Target: a longitudinal speed of sound of 9.42 km/s for ScAl2GaN4 (P4mm), within 0.01 km/s. Calculations with PBEsol in Quantum ESPRESSO search over strain along [001] under uniaxial stress. Only the settings -1, 0, +1 and +2 % are available for runs.

The first run, at 0 %, gives 9.62 km/s. This is above the target. To find the direction, a second run follows at +2 %, giving 9.42 km/s. That is close enough to 9.42 km/s, within tolerance, so no further run is made.